We looked for a crystal among 14 crystals that contain potassium whose band gap is 1.06 eV, within 0.20 eV, calculating one candidate at a time using AM05 in VASP. The table lists the formation energy of the candidates, as obtained in earlier calculations.

```
candidate	structure	formation energy (eV/atom)
K2VAgTe4	Fddd	-0.5321
KAg2Sb	Heusler	0.0680
KBaI2Br	P4/mmm	-1.7321
K2LiFeH6	P4/mmm	0.0348
K2TiF6	P-3m1	-3.1960
K2Na3Ag3Se4	Cm	-0.6988
KNa2Sb	Heusler	-0.3948
KGaTe2	I-42d	-0.6401
K2FeAuH6	P4/mmm	0.0107
K2VAgSe4	Fddd	-0.8229
KLi2Sb	Heusler	-0.4714
KTiTlF6	P3m1	-2.9393
KCdI2Br	P4/mmm	-1.0041
K2FeCuH6	P4/mmm	0.0704
```

Earlier data on crystals that contain potassium point the way here. Those with a higher formation energy mostly show a smaller band gap.

The first candidate is K2FeAuH6, whose band gap comes out at 0.00 eV. The result lies below the target. We therefore moved to a lower formation energy and tried K2Na3Ag3Se4 (−0.6988 eV/atom), which gives 0.98 eV. This crystal meets the target of 1.06 eV and is the one we wanted. The search took two runs.